In this protocol the density of 11 crystals of space group P4/mmm that contain oxygen is calculated one crystal after the other with PBE in VASP 6.6.1 until one of them reaches 7.6 g/cm³ within 0.2 g/cm³.

The following table lists the mean atomic mass of each candidate, which is already known.

```
candidate  mean atomic mass (u)
TaPbO4                     75.4
Sn2PbO2                    95.3
CaAl4O                     27.3
HfO3                       56.6
CaAlO4                     21.8
ZnGeO2                     42.5
Ba2ZrO3                    69.0
CaRu2O5                    40.3
Mg4FeO3                    25.1
Mg2Ti3O3                   30.0
ZnCd5O6                    60.3
```

Since earlier results for crystals of space group P4/mmm that contain oxygen show a higher density mostly accompanying a higher mean atomic mass, this relation serves as a guide in the search.

The first candidate is TaPbO4, for which the density comes out as 10.5 g/cm³.

This is too high, so the next candidate should have a lower mean atomic mass. We choose ZnGeO2, whose mean atomic mass is 42.5 u, and obtain 4.3 g/cm³.

The straight line through the last two results hits the target near 60.0 u in mean atomic mass. Of the crystals left, ZnCd5O6 is nearest, with 60.3 u. It comes out at 7.6 g/cm³.

This lies within the tolerance around the target of 7.6 g/cm³, so this crystal is the one sought, found after three runs.